Out of 8 crystals that contain oxygen, which one comes to a c-axis lattice thermal conductivity at 300 K of 75.8 W/(m K), within 1.0 W/(m K)? We check the candidates one after another with PET-MAD-S 1.6 in UPET. To guide the search, the mean atomic mass of each candidate is listed below:

```
candidate  structure  mean atomic mass (u)
La2O3            R-3                 65.16
Al2O3           R-3c                 20.39
MoPbO4        I4_1/a                 61.19
GaInAg2O4      P-3m1                 58.03
CdCO3           R-3c                 34.48
SiO2        I4_1/amd                 20.03
MgZnO2           R3m                 30.42
RbTlO2          R-3m                 80.46
```

Earlier results for crystals that contain oxygen offer a useful guide: those with a higher mean atomic mass mostly have a lower c-axis lattice thermal conductivity at 300 K. First up is CdCO3, and its c-axis lattice thermal conductivity at 300 K is 4.1 W/(m K). The value lies below the target. A crystal with a lower mean atomic mass should help, so SiO2 (20.03 u) is next, giving 75.7 W/(m K). This is the crystal we were looking for.